This section finds the share of S replaced by Se that gives TiS (NiAs type) a distance to the site's neighbours of 2.450 Å. The tolerance is 0.004 Å. PET-OMAD-S calculations in UPET are used. The available settings are 0, 4.17, 6.25 and 12.5 %. No other settings can be run.

At 6.25 %, the first run gives 2.526 Å. Too high. A second run at 0 % is needed to see the trend. It gives 2.448 Å. That is close enough to 2.450 Å. No further runs are needed. An interpolation between runs puts the exact value of 2.450 Å at about 0.16 %.